Our question is this: which biaxial strain in the (0001) plane brings the maximum zone-centre phonon frequency without LO shift of MgZnNF (P-6m2) to 481 cm⁻¹, to within 4 cm⁻¹? To find out, we run calculations with PBEsol in VASP 6.6.1. One practical point before we go on: calculations can be done only at -3, -2, -1 and 0 %.

We start at 0 % and get 431 cm⁻¹. Here is what we know so far: the first run used the end of the range, and its value is too low. The remaining settings all lie on one side of it. Trying -2 % next, we get 479 cm⁻¹. Good, that lies within the tolerance of the target value. The search ends here.